# Which of the crystals with the Heusler structure has the required minimum optical phonon frequency

Which of 12 crystals with the Heusler structure has a minimum optical phonon frequency of 156.2 cm⁻¹, within 5.0 cm⁻¹? We calculated the minimum optical phonon frequency for one candidate at a time with PBE in GPAW. Previous calculations provide the mean nearest-neighbour distance for every candidate, listed below.

| candidate | mean nearest-neighbour distance (Å) |
|---|---|
| LiAg2Ge | 2.786 |
| MnCo2Ge | 2.486 |
| Li2LaCd | 3.121 |
| ZnAl2Pd | 2.693 |
| Mg2MnIn | 2.959 |
| Ba2AgSb | 3.625 |
| Ta2CoMo | 2.734 |
| Ti2AlMo | 2.751 |
| Ti2RuRe | 2.684 |
| V2RuRe | 2.618 |
| Li2CuSn | 2.737 |
| RbKAu2 | 3.561 |

Among earlier results for crystals with the Heusler structure, those with a larger mean nearest-neighbour distance mostly have a lower minimum optical phonon frequency, which guides the choice here.

For ZnAl2Pd, the first candidate, the minimum optical phonon frequency is 80.2 cm⁻¹. Below the target, hence a smaller mean nearest-neighbour distance: MnCo2Ge, with 2.486 Å, gives 214.4 cm⁻¹. From the last two runs, a linear estimate points to a mean nearest-neighbour distance of about 2.576 Å. V2RuRe, with 2.618 Å, is closest among the rest and yields 155.6 cm⁻¹. So this is the one, and the search is complete after three runs.